Calculations with PBE in GPAW are used to find the biaxial strain in the (001) plane at which the density of LaYCo4P4 (C2/m) comes to 6.730 g/cm³, within 0.020 g/cm³. Runs are possible at -2, -1, 0, +1 and +2 %, and not at any setting in between.

At 0 %, the first run yields 6.632 g/cm³. Here the value is too low, and stretching a crystal usually lowers its density. This points to -1 % as the next setting, which yields 6.734 g/cm³.

The target, 6.730 g/cm³, is reached within the tolerance, so the search ends. Between the runs, the value would equal 6.730 g/cm³ at roughly -0.96 %.